The aim is to find the pressure that brings the volume per atom of Ti (hcp) to 16.3 Å³ within 0.1 Å³, using PBEsol calculations performed in the unnamed code. The available runs are restricted to the settings 0, 3, 6, 9 and 12 GPa.

The first run, at 0 GPa, gives 16.7 Å³. The last value was too high. Because pressure lowers the volume per atom, the search continued at 3 GPa, where the value is 16.3 Å³. This lies within the tolerance, and the search is complete after two runs.